Using PBEsol in the unnamed plane-wave code, we will calculate the maximum gap near the Fermi level of 12 point defects in crystals that contain nitrogen one by one until we find one at 2.31 eV, allowing a deviation of 0.08 eV. Since the distance to the site's neighbours of each candidate was calculated earlier, we can list it right away:

| candidate | crystal structure | defect | mean distance to neighbours (Å) |
|---|---|---|---|
| Sc2Ga5InN8 | P-42m | Zn-doped, cell of 32 atoms | 2.021 |
| Ba2ZnAsN | P2_1/m | Al-doped, cell of 40 atoms | 1.804 |
| Hf3N4 | I-43d | Ba-doped, cell of 28 atoms | 2.603 |
| YScInN3 | I4mm | C-doped, cell of 30 atoms | 2.349 |
| Y3Al2GaIn2N8 | Cm | Ca-doped, cell of 32 atoms | 2.368 |
| Sc6InN7 | C2/m | C-doped, cell of 28 atoms | 2.261 |
| Al2GaB2N5 | R3m | Si-doped, cell of 40 atoms | 1.745 |
| YAl2N3 | P2_1/m | O-doped, cell of 24 atoms | 2.261 |
| PtN2 | Pa-3 | Pb-doped, cell of 48 atoms | 2.217 |
| GaN | wurtzite | 4.17% Re | 2.008 |
| ScInN2 | Pmn2_1 | O-doped, cell of 32 atoms | 2.159 |
| Al2Ga4P5N | C2 | Pb-doped, cell of 36 atoms | 2.425 |

Among point defects in crystals that contain nitrogen, those with a larger distance to the site's neighbours have mostly shown a smaller maximum gap near the Fermi level in earlier results. That rule guides the choice here.

1. We begin with C-doped Sc6InN7. Its calculated maximum gap near the Fermi level is 0.25 eV.
2. That falls short, so the next candidate is Si-doped Al2GaB2N5, with a smaller distance to the site's neighbours of 1.745 Å. Its result is 2.66 eV.
3. A straight line through the last two results puts the target at a distance to the site's neighbours of about 1.820 Å. Among the crystals left, Al-doped Ba2ZnAsN comes nearest (1.804 Å), and it gives 0.56 eV.

After three runs, it is time to take stock. The rule behind the search, together with the results we have, places the wanted distance to the site's neighbours between 1.745 Å and 1.804 Å. No candidate that is still untried lies in that range. Of everything computed, Si-doped Al2GaB2N5 came nearest, at 2.66 eV.